Question: at which strain along [001] under uniaxial stress does the lattice thermal conductivity at 300 K of VFeSb (half-Heusler) reach 22.20 W/(m K), within 0.07 W/(m K)? Answered by calculations with PBEsol in VASP. The admissible settings are 0, +0.5, +1 and +1.5 %, and no others.

The first run is at 0 % and gives 23.53 W/(m K).
Since the first run already sat at an end of the range and came out too high, every remaining candidate lies on one side of it. Next: +1 %. Result: 22.63 W/(m K).
A straight line through the last two runs reaches the target at about +1.48 %. The nearest available setting is +1.5 %, which gives 22.19 W/(m K).
That meets the target of 22.20 W/(m K) within the tolerance, so no further run is needed.